# Screening crystals that contain gold for a target mean nearest-neighbour distance

One candidate at a time, the mean nearest-neighbour distance of 10 crystals that contain gold is calculated with vdW-DF-cx in VASP until one comes to 2.9472 Å within 0.0200 Å.

Listed below is the mean atomic mass of each candidate, known beforehand.

```
candidate,structure,mean atomic mass (u)
Ti3Au,Cu3Au type,85.14
CrAuTe2,P-3m1,126.04
AgAu2Sn,P-6m2,155.13
In2AuSn,P-6m2,136.33
CuAu,P4/mmm,130.26
Zn2AgAu,Heusler,108.90
InAuN2,R-3m,84.95
ScAuO2,R-3m,68.48
ScAuSe2,R-3m,99.97
ScZn2Au,Heusler,93.17
```

For crystals that contain gold, earlier data link a higher mean atomic mass to a larger mean nearest-neighbour distance in most cases, and this steers the selection.

The search starts with ScAuSe2, which gives 2.4764 Å.

Too low, so the search moves to a higher mean atomic mass and takes In2AuSn, with 136.33 u. The result is 2.9386 Å.

The search ends with this crystal, which meets the target after two runs.